Matching a maximum zone-centre phonon frequency without LO shift specification within crystals of space group I4_1md

Using the unnamed code with r2SCAN, 11 crystals of space group I4_1md are screened one at a time for a maximum zone-centre phonon frequency without LO shift of 799.05 cm⁻¹, within 20.00 cm⁻¹.

Known values of mean atomic mass for all candidates are given in the following table.

| candidate | mean atomic mass (u) |
|---|---|
| In2S3 | 65.16 |
| TiSnO4 | 38.43 |
| NbAs | 83.91 |
| HfGeO4 | 52.52 |
| In2Se3 | 93.31 |
| HfTiO4 | 48.39 |
| TiMoSi | 57.30 |
| Al2Se3 | 58.18 |
| ZrNbCN | 52.54 |
| Ga2Se3 | 75.27 |
| TiNbCN | 41.70 |

Earlier results for crystals of space group I4_1md show that those with a higher mean atomic mass mostly have a lower maximum zone-centre phonon frequency without LO shift. This guides the choice of candidates.

A first calculation for Ga2Se3 returns 304.14 cm⁻¹. That is too low, so a crystal with a lower mean atomic mass is next: TiSnO4, with a mean atomic mass of 38.43 u. It gives 780.43 cm⁻¹. This is the crystal the search was looking for, so it ends here.